### Share of Sn replaced by Si and the lattice parameter a of SnO2 (Pbcn)

For SnO2 (Pbcn), we look for the share of Sn replaced by Si at which the lattice parameter a equals 4.0740 Å within a tolerance of 0.0300 Å. The answer is found by running PBEsol calculations in the unnamed code at several settings. Because runs are possible only at 0, 25, 50, 75 and 100 %, any setting outside this list lies beyond what the data set can address.

A first calculation at 0 % returns 4.7431 Å.
The search began at one end of the settings, where the result turned out too high. Only one direction was left open after that, and the following run, at 50 %, gave 4.4676 Å.
Moving in the same direction as before, since the previous step fell short, the next run at 100 % yields 4.0815 Å.
With this the search was complete, since the result is within the tolerance.